### Target volume per atom for ZnCd2F6 (Immm): a scan over pressure

We seek the pressure for which the volume per atom of ZnCd2F6 (Immm) equals 11.29 Å³ within 0.04 Å³. The calculations are done with LDA using CP2K 2026.2. The set of possible settings was limited to 0, 3, 6 and 12 GPa.

At 0 GPa, the calculation yields 11.78 Å³. The result so far is too high. It is known that pressure lowers the volume per atom. The next run therefore uses 3 GPa. It gives 11.53 Å³. A linear estimate from the last two points puts the target near 5.9 GPa. We run at 6 GPa, the closest setting available. The result is 11.30 Å³. The tolerance is met, and the search stops after three runs.